I ask at which pressure the longitudinal speed of sound of TaC (rock salt) reaches 6.91 km/s, within 0.01 km/s, and answer it with LDA calculations in VASP 6.6.1. Only the settings 0, 2.5, 5 and 7.5 GPa are open to calculation.

A first calculation at 0 GPa yields 6.75 km/s. The first run used a setting at one end of the available range, and its result was too low. Only the settings on one side of it are left, so I run 2.5 GPa next. It gives 6.80 km/s. From the last two runs, a straight line points to about 8.0 GPa. At 7.5 GPa, the nearest available setting, the result is 6.91 km/s. The result falls inside the tolerance, and I stop the search at this point.